This section determines the share of La replaced by Y at which LaAlO3 (cubic perovskite) has a mean nearest-neighbour distance of 2.037 Å, within 0.003 Å, using PBE in Quantum ESPRESSO 7.5. For this search, the permitted settings are 0, 25, 50, 75 and 100 % and no others.

At 0 %, the first run gives 2.067 Å. A value that is too high, from a first run at an extreme setting, leaves settings on one side only. Next in line was 25 %, which gave 2.052 Å.

Drawing a straight line through the last two results puts the target near 50 %, so the next run is at 50 %. It gives 2.037 Å. That is close enough to 2.037 Å, so the search stops after three runs.

Listed in the following table are all runs, in the order they were made.

<table>
<tr><th>share replaced (%)</th><th>mean nearest-neighbour distance (Å)</th></tr>
<tr><td>0</td><td>2.067</td></tr>
<tr><td>25</td><td>2.052</td></tr>
<tr><td>50</td><td>2.037</td></tr>
</table>